# Al2AsPO8 (I-4): the biaxial strain in the (001) plane required for a given minimum direct gap

What biaxial strain in the (001) plane brings the minimum direct gap of Al2AsPO8 (I-4) to 4.721 eV, within 0.005 eV? This was settled by calculations with PBE, using CP2K 2026.2. The calculations were done on structures that had previously been relaxed with PBEsol. Only -1.2, 0, +1.2 and +2.4 % are available as settings for these runs.

The search was started at 0 %, where 4.757 eV was obtained.

Too high a value was obtained, and one run does not show which way to go. A second run at −1.2 % gave 4.784 eV.

The last two runs, joined by a straight line, reach the target at about +1.6 %. The run at +1.2 %, the nearest available setting, gave 4.724 eV.

This agrees with the target of 4.721 eV within the tolerance. In total, three runs were made.